We searched 8 crystals that contain oxygen for a density of 6.43 g/cm³ within 0.20 g/cm³, running RPBE+D3 in VASP on one candidate at a time.

The known mean atomic mass of all candidates is given below.

| candidate | structure | mean atomic mass (u) |
|---|---|---|
| BiClO | P4/nmm | 86.81 |
| Al2O3 | R-3 | 20.39 |
| CdO | rock salt | 64.20 |
| Sr3SnO | Pm-3m | 79.51 |
| HfO2 | P4_2/mnm | 70.16 |
| Eu2O3 | P-3m1 | 70.38 |
| NiO | rock salt | 37.35 |
| MgO2 | Pa-3 | 18.77 |

The choice was guided by earlier results for crystals that contain oxygen: a higher mean atomic mass mostly went with a higher density.

The search began with MgO2, at 3.17 g/cm³. This was too low, so the next candidate had a higher mean atomic mass: CdO, at 64.20 u. It gave 7.59 g/cm³. The result was above the target, so NiO came next, at a lower mean atomic mass of 37.35 u. It gave 6.52 g/cm³. It met the target of 6.43 g/cm³, so no further crystals were examined.